### Search for the biaxial strain in the (100) plane that gives KPH2SO3 (Cm) the wanted volume per atom

The aim is to find the biaxial strain in the (100) plane at which KPH2SO3 (Cm) has a volume per atom of 14.45 Å³ (within 0.02 Å³), using PBEsol calculations carried out with VASP. At 0, +1, +2 and +3 %, and at no other setting, runs could be performed.

The first run, at 0 %, gives 14.14 Å³.

Given that stretching a crystal usually gives it more volume, and that the value so far is too low, the next setting is +2 %. It gives 14.44 Å³. With this value inside the tolerance, the search is complete.